## Finding the pressure that gives HfV4C3 (P6_3/mmc) a target lattice parameter a

Using r2SCAN in GPAW, we looked for the pressure at which the lattice parameter a of HfV4C3 (P6_3/mmc) equals 2.948 Å to within 0.001 Å. The calculations can only be carried out at 0, 2.5, 5 and 7.5 GPa, so the answer has to come from among these settings.

At 2.5 GPa, the first calculation yields 2.938 Å.

Our current value is too low. Physics points the way here: pressure usually shortens the lattice parameters. Following that, we moved to 0 GPa and obtained 2.948 Å.

This meets the tolerance, and the search is finished.